To find the biaxial strain in the (001) plane that gives Sn6Te2Se3S (C2/m) a strain normal to the plane of -1.3 % within 0.3 %, I ran a series of PET-OMat-S calculations with UPET. I could run the calculations only at the following settings: -2.4, -1.2, +1.2 and +2.4 %.

The starting point was +2.4 %, where the value came out as -2.6 %. The last result was too low, and because a crystal that is stretched in a plane usually gets thinner across it, the following run used -1.2 %. It returned 1.3 %.

According to a linear estimate, the target lies at about +1.2 %. The run at +1.2 %, as close to this as the settings allow, gave -1.3 %. Since this value lies within the tolerance, no further runs were needed, and the search took three runs in total.